The minimum direct gap of ZnGeN2 (Pna2_1) is to be brought to 1.69 eV, within 0.03 eV, by adjusting the thickness of a film with (100) faces. Each run is a PBEsol calculation in GPAW 26.7.0. Only the settings 5.4, 8.2, 10.9 and 13.6 Å may be used for the runs.

The first calculation, at 10.9 Å, yields 1.15 eV. The value falls short of the target. As one run does not reveal the direction, 5.4 Å is tried next, giving 1.68 eV. That result lies within the tolerance, and the search is complete.